**Screening of crystals of space group Amm2 for estimated Vickers hardness**

Among 9 crystals of space group Amm2, a crystal with an estimated Vickers hardness of 7.51 GPa within 0.10 GPa is sought. The estimated Vickers hardness is obtained for one candidate after another from r2SCAN calculations in the unnamed plane-wave code.

The table below lists the bulk modulus of each candidate, as known from earlier calculations.

| candidate | bulk modulus (GPa) |
|---|---|
| In4SbAsP2 | 57.0 |
| GaIn3As2P2 | 65.7 |
| Ga3InSb4 | 49.4 |
| Al4AsP3 | 86.7 |
| In4As3P | 60.3 |
| Al2In2Sb3As | 52.5 |
| Ga4SbAsP2 | 72.5 |
| GaIn3P4 | 71.7 |
| Al4As3P | 79.4 |

Within crystals of space group Amm2, earlier results show a higher estimated Vickers hardness for most of those with a higher bulk modulus. This serves as a guide in choosing among the candidates.

The first candidate is GaIn3As2P2, whose estimated Vickers hardness comes out as 5.26 GPa. The result lies below the target, so Al4AsP3 is taken next because of its higher bulk modulus of 86.7 GPa. It gives 7.54 GPa. This crystal matches the target of 7.51 GPa within the tolerance. The search ends after two runs.